Tuning the mean nearest-neighbour distance of Mg5HgTe5S (Cm) by share of Te replaced by Se

The question addressed here is at which share of Te replaced by Se the mean nearest-neighbour distance of Mg5HgTe5S (Cm) comes to 2.5890 Å within 0.0020 Å. Calculations with PBEsol in VASP provide the answer. Calculations are available only at the settings 0, 40, 60, 80 and 100 %.

The search begins at 0 %, where the result is 2.6813 Å.

The value from the first run, made at the end of the available range, is too high. The search accordingly moves to the settings that remain on one side, beginning with 60 %, which gives 2.5834 Å.

The target lies between the results at 0 % and 60 %, so the next run is made at 40 %, between them. It gives 2.5958 Å.

The search concludes without success. The target of 2.5890 Å lies between the values for the adjacent settings 40 % and 60 %, and both miss it by more than the tolerance. The closer value, 2.5834 Å, belongs to 60 %. A linear estimate puts the required setting at about 51 %.

All runs described above appear in the table below, in the order of their execution.

| share replaced (%) | mean nearest-neighbour distance (Å) |
|---|---|
| 0 | 2.6813 |
| 60 | 2.5834 |
| 40 | 2.5958 |